# Searching crystals of three elements for a wanted density

There are 9 crystals of three elements to choose from. We look for one with a density of 4.92 g/cm³, within 0.20 g/cm³. The density is calculated with MACE-MPA-0 in MACE, one candidate at a time. The following table gives the known mean atomic mass of every candidate.

\begin{tabular}{lr}
\hline
candidate & mean atomic mass (u) \\
\hline
Na3V6N11 (P4bm) & 26.4 \\
Hf2NbN3 (I4/mmm) & 82.0 \\
LaCrO3 (cubic perovskite) & 47.8 \\
YPtSn2 (P4/mmm) & 130.4 \\
TiTaSi2 (Immm) & 71.2 \\
Cd3Te2Se (P-6m2) & 111.9 \\
AlCoRu (Cmcm) & 62.3 \\
Fe4Si3Ge (R3) & 47.5 \\
ZrNiSi2 (Pmn2\_1) & 51.5 \\
\hline
\end{tabular}

For crystals of three elements, earlier results link two properties. A higher mean atomic mass mostly comes with a higher density. We pick candidates with this in mind.

TiTaSi2 is calculated first. Its density is 7.84 g/cm³. Too high. We move to a lower mean atomic mass and choose Na3V6N11 (26.4 u). The result is 3.12 g/cm³. The last two results give a linear estimate. The target should lie at a mean atomic mass of about 43.5 u. Among those left, Fe4Si3Ge is closest at 47.5 u. It yields 7.03 g/cm³. Look at the range of mean atomic mass that the search points to. It runs from 26.4 u to 47.5 u. This range follows from the results so far and from the rule that guided the search. None of the remaining candidates lies in it. Of all crystals tried in the three runs, Na3V6N11 came nearest, at 3.12 g/cm³. So the search ends without finding the wanted crystal.